The goal is a band gap of 2.205 eV, with a tolerance of 0.100 eV. We go through 15 crystals that contain zinc one at a time and calculate the band gap with LDA in Quantum ESPRESSO 7.5.

The table below collects the formation energy of the candidates from earlier calculations.

\begin{tabular}{lrr}
\hline
candidate & structure & formation energy (eV/atom) \\
\hline
MgZn4PbS6 & R3m & -0.8668 \\
ZnSnSe2 & I4/mcm & -0.0183 \\
Zn2PHO5 & P-1 & -2.0431 \\
Zn3CdTe2S2 & P3m1 & -0.4873 \\
MgZn & CsCl type & -0.0640 \\
MgZn5Se6 & P3m1 & -0.7424 \\
CaZnBeGe2 & P4/nmm & -0.3839 \\
Mg3ZnO4 & P3m1 & -2.6123 \\
Zn2SeS & P3m1 & -0.7613 \\
MgZn5O6 & P3m1 & -1.8964 \\
NaZn2In2 & I4/mmm & -0.0008 \\
ScZnAlO4 & R3m & -3.0941 \\
TiZn6W & P4/mmm & -0.0982 \\
MgZn5S6 & P3m1 & -0.9885 \\
Zn2GeSe2S2 & P-42m & -0.5674 \\
\hline
\end{tabular}

Among crystals that contain zinc, a higher formation energy mostly goes with a smaller band gap, according to earlier results. The search uses this to choose among the candidates.

1. A calculation on MgZn5O6 opens the search and returns 1.048 eV.
2. Since the value is too low, the next choice is Mg3ZnO4, with a lower formation energy of -2.6123 eV/atom. The calculation returns 2.186 eV.

That identifies the crystal in question, which ends the search after two runs.